Which of 12 crystals that contain copper has an elastic constant C12 of 21.6 GPa, within 4.0 GPa? You calculate the elastic constant C12 for one candidate at a time with PBEsol in VASP.

For each candidate we already know the volume per atom from previous calculations, as the table shows.

| candidate | volume per atom (Å³) |
|---|---|
| Al2NiCu (P-6m2) | 12.738 |
| LiCu2Ge (Heusler) | 12.258 |
| TaCu3Te4 (P-43m) | 25.226 |
| InCu4Pd (F-43m) | 13.336 |
| CdCu2Pb (Heusler) | 17.686 |
| NbCu3Te3Se (R3m) | 24.395 |
| Cu2Ir (CdI2 type) | 12.540 |
| HfInCu2 (Heusler) | 15.707 |
| AlCuGe (half-Heusler) | 16.522 |
| Li2CuSb (P6_3/mmc) | 17.648 |
| CuAgSn2 (P-3m1) | 20.333 |
| Cu3Bi2 (P-3m1) | 19.681 |

Earlier results for crystals that contain copper show that a larger volume per atom mostly goes with a lower elastic constant C12. We use this to choose the next candidate. The search begins with InCu4Pd. The calculation yields an elastic constant C12 of 126.9 GPa. The value is too high. Next is NbCu3Te3Se, whose volume per atom of 24.395 Å³ is larger, and the result is 24.3 GPa. The value is close enough to 21.6 GPa, so this crystal is the answer.